How to find the strain along [0001] under uniaxial stress that gives WMoN2 (P3m1) a wanted mean nearest-neighbour distance

Using PBEsol in VASP, we calculate the mean nearest-neighbour distance of WMoN2 (P3m1) at several settings of the strain along [0001] under uniaxial stress, looking for the one that gives 2.0118 Å within 0.0020 Å. Runs are available at 0, +0.75, +1.5 and +2.25 % and at no other settings.

Starting at +0.75 %, the calculation returns 1.9896 Å. Our current value is too low. Because stretching a crystal usually moves its atoms apart, the next run uses +2.25 %, and the result is 2.0117 Å. This lies within the tolerance, so we are done.